# How the minimum direct gap of CF4 (C2/c) responds to pressure

We seek the pressure for which the minimum direct gap of CF4 (C2/c) equals 12.346 eV within 0.060 eV. The calculations are done with HSE06+D3 using VASP 6.6.1. The set of possible settings was limited to 0, 2, 4, 6 and 8 GPa.

We begin at 0 GPa. The result is 11.857 eV. Since the first setting lies at one end of the range, a result that is too low leaves only one side open. The search moves to 2 GPa. This run gives 12.362 eV. The result falls within the tolerance. In total, the search took two runs. By interpolation, the setting for exactly 12.346 eV is about 1.94 GPa.